Calculations with r2SCAN+D3(BJ) in VASP are run on 13 crystals that contain tin in turn. The aim is a volume per atom of 11.5 Å³. The tolerance is 0.6 Å³. The table below gives the known mean atomic mass of each candidate.

| candidate | structure | mean atomic mass (u) |
|---|---|---|
| WSnS4 | P-6m2 | 72 |
| TiSn3Se4S4 | P-3m1 | 71 |
| HfSnTe2Se2 | Pm | 118 |
| ZnSnO3 | R3m | 46 |
| Pt2Sn2SeS7 | Cm | 78 |
| SnO2 | P6_3mc | 50 |
| Hf2Sn2Te3Se2S3 | Pm | 103 |
| MgSnO3 | R32 | 38 |
| Ba4SnPbO8 | Cmmm | 72 |
| CaHg2SnO5 | P3m1 | 71 |
| TaW2SnS8 | P3m1 | 77 |
| SrSnO2 | P4mm | 60 |
| SnS2 | Fd-3m | 61 |

The choice of candidates is guided by earlier results for crystals that contain tin. In these, the volume per atom is mostly larger when the mean atomic mass is higher.

Ba4SnPbO8 is calculated first. It gives 17.0 Å³. The result lies above the target. The search moves to a lower mean atomic mass. The next candidate is SnO2, with 50 u. It yields 12.8 Å³. A linear estimate from the last two results points to a mean atomic mass of about 43 u. The closest remaining candidate is ZnSnO3, with 46 u. Its result is 11.7 Å³. The sought crystal has been found. No further candidates are checked.